**Finding the strain along [001] under uniaxial stress that gives Si4Ge5Sn (I-4) a target minimum direct gap**

Calculations with r2SCAN in VASP are used to find out at which strain along [001] under uniaxial stress the minimum direct gap of Si4Ge5Sn (I-4) equals 1.557 eV, to within 0.002 eV. The set of settings for which runs can be carried out is fixed to -1, -0.5, 0, +0.5 and +1 %.

A first run is made at 0 %. It gives 1.472 eV. This is below the target, and a single run does not show which way to move, so a second run is made at +0.5 %. It gives 1.430 eV. The last two results define a straight line that reaches the target at about -1.01 %. Since the closest setting available is -1 %, the next run uses it and gives 1.556 eV. This value matches 1.557 eV within the tolerance, which ends the search.